**Finding a crystal with a given minimum direct gap among films that contain aluminium**

Which of 10 films that contain aluminium has a minimum direct gap of 0.91 eV, within 0.10 eV? Calculations in the unnamed code with r2SCAN answer this, one candidate after another. The mean nearest-neighbour distance of every candidate is known from earlier calculations. It is shown below.

| candidate | crystal structure | film | mean nearest-neighbour distance (Å) |
|---|---|---|---|
| Sc3AlN4(11-20) | R-3m | 6.2 Å | 1.99 |
| Al2Ga2GeO8(001) | C2/m | 7.6 Å | 1.81 |
| AlGaIn2P4(010) | Cm | 6.1 Å | 2.39 |
| AlInO3(11-20) | R3c | 7.8 Å | 1.90 |
| Al2GaAs2P(11-20) | P3m1 | 5.9 Å | 2.39 |
| SrAlGaSe4(100) | P4/nbm | 3.8 Å | 2.52 |
| AlBiO3(11-20) | R-3 | 5.0 Å | 1.89 |
| AlGaBi2(11-20) | P3m1 | 6.7 Å | 2.74 |
| Mg2AlAgS4(100) | I-42m | 8.5 Å | 2.29 |
| Al2O3(11-20) | R-3c | 9.6 Å | 1.82 |

For films that contain aluminium, earlier results link mean nearest-neighbour distance and minimum direct gap. When the mean nearest-neighbour distance is larger, the minimum direct gap is mostly smaller. This guides the search. We start with Al2Ga2GeO8(001). The calculation gives 2.02 eV. This is above the target. A larger mean nearest-neighbour distance should help. Mg2AlAgS4(100) has a mean nearest-neighbour distance of 2.29 Å, and its result is 2.09 eV. Against the rule of thumb, Mg2AlAgS4(100) moved the value away from the target. The mean nearest-neighbour distance is therefore not the only thing that matters. The search proceeds. Since the result is too high, the next candidate has a larger mean nearest-neighbour distance. It is AlGaBi2(11-20), whose mean nearest-neighbour distance is 2.74 Å. The calculation gives 0.90 eV. The value meets the target of 0.91 eV. The search ends with this crystal.